Using rSCAN in VASP 6.6.1, we go through 13 crystals that contain cadmium one by one, looking for a band gap of 0.626 eV within 0.100 eV. The geometries come from an earlier relaxation with r2SCAN.

The following table gives the known mean atomic mass of each candidate.

```
candidate,structure,mean atomic mass (u)
MgCdO2,P4/mmm,42.18
Mg2ZnCdS4,P3m1,44.33
ZnCdSe2,Pmn2_1,83.93
CaCdSn6S8,P-42m,70.08
CdSn2Te3,P-3m1,122.10
ZnCdTe2,Pmn2_1,108.25
Hf5Cd,P-62m,167.48
ZnCdTe2,R-3m,108.25
ZnCd5SeS5,P31m,72.23
LiCd3,P6_3/mmc,86.04
CdCl2,Pnnm,61.10
InCd2AgSe4,I-42m,95.42
Cd4HgTe5,Imm2,128.82
```

For crystals that contain cadmium, earlier calculations suggest that the mean atomic mass and the band gap tend to move in opposite directions: a higher mean atomic mass mostly means a smaller band gap. That guides which candidate to try. To start, we calculate CdSn2Te3 and get 0.000 eV. Below the target. InCd2AgSe4 has a lower mean atomic mass, 95.42 u, and gives 0.622 eV. That matches the target of 0.626 eV, and the search ends after two runs.